## Finding the right band gap among crystals that contain aluminium

Which of 12 crystals that contain aluminium had a band gap of 3.733 eV, within 0.200 eV? The band gap was calculated for one candidate at a time with HSEsol in the unnamed plane-wave code. The calculations started from structures that had already been relaxed with rVV10.

Before the search, the mean atomic mass was on hand for all candidates:

| candidate | mean atomic mass (u) |
|---|---|
| Al2B2SbN3 (P-6m2) | 30 |
| Al2Ge2O5 (P-3m1) | 31 |
| AlBAs2 (P3m1) | 47 |
| Al2B2AsN3 (P-6m2) | 24 |
| AlB2Sb3 (Amm2) | 69 |
| AlB2N3 (C2/m) | 15 |
| AlB2As3 (Amm2) | 46 |
| AlBN2 (P-6m2) | 16 |
| AlB5N6 (P-6m2) | 14 |
| AlBP2 (P3m1) | 25 |
| AlB2N3 (Amm2) | 15 |
| Al2B2PN3 (P-6m2) | 19 |

Among crystals that contain aluminium, a higher mean atomic mass had mostly gone together with a smaller band gap in earlier results. The search made use of this.

The search began with AlBAs2, which gave 0.000 eV. With the result too low, the next pick was AlB5N6, whose mean atomic mass was lower at 14 u. It gave 4.648 eV. A linear estimate from the last two results pointed to a mean atomic mass of roughly 20 u. The closest candidate left was Al2B2PN3 (19 u), which gave 0.725 eV. That was too low, so the next candidate had a lower mean atomic mass: AlB2N3 (Amm2), with 15 u. It gave 3.752 eV. This crystal met the target, and the search ended there.